This search addresses the pressure at which HfNbNi2 (P4/mmm) attains a lattice parameter a of 3.0544 Å (tolerance 0.0020 Å), using VASP 6.6.1 at the PBEsol level. The search was confined to the discrete settings 0, 3, 6 and 9 GPa.

The search is started at 9 GPa, where 3.0081 Å is obtained. The value obtained so far was too low. Since pressure usually shortens the lattice parameters, the search was moved to 3 GPa, where 3.0375 Å was obtained.

The target is estimated at roughly −0.4 GPa by a straight line through the last two points. The calculation is performed at the nearest available setting, 0 GPa, giving 3.0536 Å. With this value, the target of 3.0544 Å is reached within the tolerance after three runs, and the search was stopped.